For CeFeSi (P4/nmm), the biaxial strain in the (001) plane giving a volume per atom of 18.363 Å³, within 0.020 Å³, is located through PET-OMat-S calculations in UPET. Permitted settings for the runs are 0, +0.75, +1.5 and +2.25 %. Intermediate values are not available.

A first calculation at 0 % yields 18.077 Å³.

The current value is too low, and stretching a crystal usually gives it more volume. The search therefore moves to +0.75 %. The result there is 18.216 Å³.

A linear estimate from the last two runs puts the target at about +1.54 %. The run at +1.5 %, the closest setting, gives 18.372 Å³.

This is close enough to 18.363 Å³. The search is complete.